Search among indium vacancies for a given defect formation energy

To find which of 11 indium vacancies has a defect formation energy of 5.771 eV within 0.200 eV, I calculated the candidates one by one using UPET at the PET-OMat-S level.

For each candidate, the outward shift of the neighbours was already available from earlier calculations. These values are as follows.

```
candidate	crystal structure	defect	mean outward shift of neighbours (Å)
InNi3Sn2	P6/mmm	In vacancy, cell of 35 atoms	0.05
AlInSbAs	P3m1	In vacancy (next to 4 Sb), cell of 35 atoms	-0.54
AlIn2Sb3	P3m1	In vacancy (site 2 of 2), cell of 23 atoms	-0.33
Nb6InSn	Pm-3	In vacancy, cell of 31 atoms	-0.10
In6SbAs2P3	P-4m2	In vacancy (site 2 of 3), cell of 23 atoms	-0.49
GaIn2As2P	Cm	In vacancy (next to 3 As and 1 P), cell of 35 atoms	-0.30
AlIn2N3	P3m1	In vacancy (site 2 of 4), cell of 35 atoms	0.15
Al3In5N8	Cm	In vacancy (site 3 of 5), cell of 31 atoms	0.17
AlIn2Sb2P	P3m1	In vacancy (next to 1 P and 3 Sb), cell of 23 atoms	-0.42
Mg2AlIn3O8	R-3m	In vacancy, cell of 27 atoms	0.17
Al2In3As2P3	R3m	In vacancy (site 1 of 3), cell of 29 atoms	-0.26
```

Earlier results show a tendency among indium vacancies: a larger outward shift of the neighbours mostly goes with a higher defect formation energy. This served as a guide for the choice.

1. A first calculation for the In vacancy in AlIn2Sb3 gave 2.204 eV.
2. This is too low, so I turned to a crystal with a larger outward shift of the neighbours: the In vacancy in AlIn2N3, whose outward shift of the neighbours is 0.15 Å. It gave 5.795 eV.

This crystal is the one that was sought, and the search ended after two runs.